At what biaxial strain in the (0001) plane does the density of Ta2NbO6 (P-3m1) reach 9.566 g/cm³, within 0.010 g/cm³? Calculations with CHGNet 0.3.0 in the chgnet package answer this. Each run must use one of the listed settings. These are -2.4, -1.2, 0, +1.2 and +2.4 %.

The search begins at 0 %, with a result of 9.615 g/cm³.

Here the result is too high. It is known that stretching a crystal usually lowers its density. Following this, we try +1.2 %. It yields 9.571 g/cm³.

This is within the tolerance. The search ends.